We look for a crystal with a Young's modulus of 68.69 GPa, within 4.00 GPa. There are 13 crystals of space group I-4m2 to choose from. Each candidate is calculated on its own, with PET-OMAD-S in UPET. Earlier calculations provide one more number per candidate, the volume per atom. See the table.

| candidate | volume per atom (Å³) |
|---|---|
| TaMoN | 12.34 |
| Ge4SnC | 20.31 |
| MgCd2Te3 | 33.94 |
| GaIn2As3 | 26.35 |
| Ga2InAsP2 | 22.67 |
| Y2AlGa2N5 | 13.54 |
| AlIn2AsP2 | 24.46 |
| Ga2In3P5 | 23.21 |
| MgCd2Te2S | 30.48 |
| BaMgAl3 | 24.46 |
| YAl2In2N5 | 13.72 |
| MgZn2Se2S | 22.42 |
| Ga5SbAs2P2 | 22.67 |

Which candidate comes next? For crystals of space group I-4m2, earlier results help. A larger volume per atom there mostly means a lower Young's modulus. Candidate 1 is BaMgAl3. We get a Young's modulus of 77.12 GPa. The result is too high. Next comes a crystal with a larger volume per atom. We take GaIn2As3 (26.35 Å³) and get 71.42 GPa. This value is close enough to 68.69 GPa. We have found our crystal.